To locate the biaxial strain in the (0001) plane at which ZnSiSbAs (R3m) attains a volume per atom of 25.167 Å³ within 0.030 Å³, we performed SevenNet-l3i5 calculations in SevenNet 0.13.0 at several settings. The setup permits computations at -1, -0.5, 0, +0.5 and +1 %, and no further settings are included in the series.

We begin at -1 %, where the calculation yields 24.877 Å³.

As the current result is too low and stretching a crystal usually gives it more volume, the search continues on the side this indicates, with 0 %. That run gives 25.165 Å³. Since this falls inside the tolerance, the search ends, after two runs in total.